Screening crystals of space group P3m1 for a desired maximum zone-centre phonon frequency without LO shift

Among 12 crystals of space group P3m1, one with a maximum zone-centre phonon frequency without LO shift of 368.5 cm⁻¹ within 20.0 cm⁻¹ is sought. Candidates are calculated one after the other with PBEsol using the unnamed plane-wave code. For each candidate, the bulk modulus has been determined in previous calculations, as summarised in the table below.

```
candidate     bulk modulus (GPa)
Hg6SeS5                       58
Al2SbP                        66
Ta2W2CN3                     379
Cd4Hg2Te3Se3                  45
Ge3C                          94
HfWN                         263
Al2RhIr                      177
MgZnCd2S4                     63
TaMoCO                       272
HfTiWC3                      299
AlGa2In3P6                    74
Zn2TeSe                       56
```

Among crystals of space group P3m1, a higher bulk modulus has generally been found to accompany a higher maximum zone-centre phonon frequency without LO shift in earlier results. The selection of candidates is guided accordingly.

The first candidate is Zn2TeSe, with a maximum zone-centre phonon frequency without LO shift of 212.0 cm⁻¹. The result is below the target, which points to a crystal with a higher bulk modulus. For Ge3C, with a bulk modulus of 94 GPa, the value obtained is 609.7 cm⁻¹. A linear estimate from the last two results puts the target near a bulk modulus of 71 GPa. The closest remaining candidate is AlGa2In3P6 (74 GPa), which yields 431.9 cm⁻¹. Since the result exceeds the target, the next candidate is chosen with a lower bulk modulus. This is Hg6SeS5, with a bulk modulus of 58 GPa, and its calculation yields 279.4 cm⁻¹. Since the result falls short of the target, the next candidate is chosen with a higher bulk modulus. This is Al2SbP, with a bulk modulus of 66 GPa, and its calculation yields 411.0 cm⁻¹. To lower the result, a candidate with a lower bulk modulus is selected, namely MgZnCd2S4 (63 GPa). It yields 367.0 cm⁻¹. The deviation from the target lies within the tolerance. This crystal is accordingly the one sought, found after six runs.